Target longitudinal speed of sound: candidates from crystals of three elements

Aim: find among 12 crystals of three elements one whose longitudinal speed of sound is 3.637 km/s, within 0.100 km/s. Candidates are run one by one with PET-MAD-S 1.6 in UPET.

For guidance, the known mean atomic mass of each candidate:

```
candidate  structure  mean atomic mass (u)
Ta5NbN6        P-62m                 90.14
WMoC            P3m1                 97.27
WMo3N4          C2/m                 65.96
Cu4Br3Cl       Pm-3m                 66.17
Cd4HgSe5       I-4m2                104.51
NaAgF2        P4/mmm                 42.21
ZrHfN2          Fdd2                 74.43
RbK3Bi8        P-4m2                156.22
Y2AlN3         P-3m1                 41.14
ZnCdSe2          R3m                 83.93
Ga4AsP3        P-43m                 55.84
In4Se3S        Pm-3m                 91.03
```

For crystals of three elements, earlier data show a lower longitudinal speed of sound mostly accompanying a higher mean atomic mass. That trend informs which candidate comes next.

First up is Ga4AsP3, which gives 5.525 km/s.

That is too high, so a crystal with a higher mean atomic mass is next: In4Se3S, whose mean atomic mass is 91.03 u. It gives 3.698 km/s.

This crystal is the one sought, and the search ends.